In this example we search for a value of the thickness of a film with (11-20) faces. At that value, the mean nearest-neighbour distance of Nb3VC2N2 (P-6m2) should be 1.9966 Å, give or take 0.0030 Å. We use PET-MAD-S 1.6 in UPET 0.3.1 for every run. Keep in mind that only a few settings are available. They are 3.6, 5.4, 7.3 and 9.1 Å.

Our starting point is 9.1 Å. There the calculation gives 2.0555 Å.
The first run sat at one end of the range of settings, and its result came out too high. That leaves settings on one side only. The next run, at 5.4 Å, gives 2.0310 Å.
We moved in the right direction, but not far enough. The next run is further on, at 3.6 Å. It gives 1.9947 Å.
This result is within the tolerance. No more runs are needed.